**Tuning of the mean nearest-neighbour distance of AlNi (CsCl type) by share of Ni replaced by Cu**

For AlNi (CsCl type), the share of Ni replaced by Cu giving a mean nearest-neighbour distance of 2.59 Å within 0.01 Å is located with PBE calculations in VASP. Runs are restricted to 0, 25, 50, 75 and 100 %, and no other settings can be used.

A first run is made at 0 %, giving 2.51 Å. A result below the target was obtained at the very first setting, which lay at one end of the range. Only one direction was therefore left open, and 50 % was run next, giving 2.54 Å. Continuing in the same direction, a run at 100 % gives 2.59 Å. With this, 2.59 Å is matched within the tolerance after three runs, and the search is closed.